## Identifying a crystal among crystals that contain oxygen with a required density

Among 15 crystals that contain oxygen, a crystal with a density of 5.84 g/cm³, within 0.20 g/cm³, is sought. The candidates are calculated individually with r2SCAN in the unnamed code. The mean atomic mass of each candidate is already known and is listed below.

```
candidate,structure,mean atomic mass (u)
TiO,WC type,32
Ga2O3,Cm,37
SnO,wurtzite,67
MgO,zinc blende,20
Ba2SO,P4/mmm,81
CeO2,Imm2,57
Ga2O3,C2/m,37
La2O3,P-3m1,65
MgO2,I4/mcm,19
SnO,P-62m,67
Mg2ZnO3,P-3m1,27
In2O3,R-3c,56
SiO2,Fddd,20
Si3SnO8,Cmmm,28
KCdCO3F,P-6m2,33
```

Previous calculations on crystals that contain oxygen show that a higher density is mostly found together with a higher mean atomic mass. The next candidate is chosen with this in mind.

1. The first candidate is MgO, with a density of 2.81 g/cm³.
2. Since the value falls short of the target, the next candidate has a higher mean atomic mass. This is La2O3 (65 u), which yields 6.59 g/cm³.
3. A straight line through the last two results puts the target at a mean atomic mass of about 56 u. Of the remaining candidates, In2O3 comes closest (56 u), and it gives 7.23 g/cm³.
4. The result for In2O3 moved away from the target, contrary to the rule of thumb, so mean atomic mass is not all that matters. The search continues. Being too high, the last result points to a lower mean atomic mass. Ga2O3 (Cm), with 37 u, is calculated next and gives 5.93 g/cm³.

This crystal therefore meets the requirement, and the search concludes after four runs.